For Al2InN3 (P3m1), the elastic constant C11 is to be brought to 327.43 GPa within 4.00 GPa by choosing the biaxial strain in the (0001) plane. Runs use PBEsol in Quantum ESPRESSO 7.5. Runs are possible only at -3, -1.5, 0, +1.5 and +3 %.

At +3 %, the first calculation gives 263.88 GPa. The first run used the setting at one end of the range, and its value was too low. Only settings on one side remain, so +1.5 % is next. It gives 285.80 GPa.

The last two runs, joined by a straight line, point to about -1.3 %. The run is made at -1.5 %, the nearest setting, and gives 329.82 GPa. That meets the target of 327.43 GPa within the tolerance, so no further runs are needed.